To find a mean nearest-neighbour distance of 2.092 Å within 0.010 Å among 9 crystals that contain oxygen, candidates are calculated one at a time with LAK in VASP 6.6.1. Each candidate's mean atomic mass, already known, is listed in the table.

| candidate | structure | mean atomic mass (u) |
|---|---|---|
| CrSO6 | P4/mmm | 23 |
| ScPb2BiO6 | Amm2 | 76 |
| ZrHfSn2O6 | Pmm2 | 60 |
| AlInO3 | cubic perovskite | 38 |
| Ti3GeO8 | P2 | 29 |
| BaCaTi2O6 | Cmcm | 37 |
| Sr2LuFeO6 | Fm-3m | 50 |
| KLaNb2O6 | I-42m | 46 |
| Ti2SiPbO6 | P4mm | 43 |

Among crystals that contain oxygen, a higher mean atomic mass has mostly gone with a larger mean nearest-neighbour distance in earlier results. The choice is guided by this.

The search begins with ScPb2BiO6, with a mean nearest-neighbour distance of 2.145 Å.

This is too high, so a crystal with a lower mean atomic mass follows: ZrHfSn2O6 (60 u), which gives 2.094 Å.

This crystal matches the target of 2.092 Å within tolerance and is the one sought, found after two runs.